The target is a volume per atom of 34.78 Å³, with a tolerance of 1.00 Å³, among 12 crystals of space group P3m1. Each candidate is calculated separately with MACE-MPA-0 in MACE 0.3.16.

Here is the mean atomic mass for all candidates, which was known beforehand.

| candidate | mean atomic mass (u) |
|---|---|
| Mg5PbTe5Se | 87 |
| AlB2Sb2P | 54 |
| SiGe3Sn2 | 81 |
| CdCuS2 | 60 |
| ZnCd2SnO4 | 59 |
| AlCoRh | 63 |
| MnZnS2 | 46 |
| VAlC2 | 25 |
| ScGaBN3 | 28 |
| HfSi2GeSe8 | 78 |
| LiYTeO | 60 |
| TiTaNb4N6 | 57 |

Earlier results for crystals of space group P3m1 show that those with a higher mean atomic mass mostly have a larger volume per atom. That guides the choice of the next candidate.

Starting with SiGe3Sn2, the calculated volume per atom is 26.43 Å³. Since the value falls short, a candidate with a higher mean atomic mass comes next. That is Mg5PbTe5Se (87 u), which gives 35.34 Å³. That matches the target within the tolerance, so the search stops with this crystal.